My aim was a crystal with a maximum zone-centre phonon frequency without LO shift of 182 cm⁻¹, within 6 cm⁻¹, chosen from 13 crystals of space group P4/mmm. I calculated each candidate's maximum zone-centre phonon frequency without LO shift in turn with PBE in GPAW. Before choosing, it helps to look at the mean nearest-neighbour distance of the candidates, which earlier calculations have already supplied. The table below gathers them.

| candidate | mean nearest-neighbour distance (Å) |
|---|---|
| Au2BrCl | 3.00 |
| HfNbCN | 2.25 |
| Al2Rh | 2.56 |
| CoCu2Ag | 2.57 |
| K2PtBr4 | 2.75 |
| Li2BrCl | 2.66 |
| Al2CuIr | 2.60 |
| TaCo2Rh | 2.63 |
| FeNi | 2.52 |
| Al3Co | 2.55 |
| FePd | 2.69 |
| MgCdS2 | 2.69 |
| FePt | 2.70 |

For crystals of space group P4/mmm, earlier results show a clear tendency: a larger mean nearest-neighbour distance mostly comes with a lower maximum zone-centre phonon frequency without LO shift. I let this guide the choice.

The first candidate is FePd, and its maximum zone-centre phonon frequency without LO shift comes out as 236 cm⁻¹. The value is too high, so the next candidate has a larger mean nearest-neighbour distance: K2PtBr4, at 2.75 Å, giving 221 cm⁻¹. Fitting a straight line to the last two results suggests a mean nearest-neighbour distance of about 2.91 Å. The nearest remaining candidate, Au2BrCl with 3.00 Å, gives 180 cm⁻¹. With this, the search is over: this crystal is the one I was after.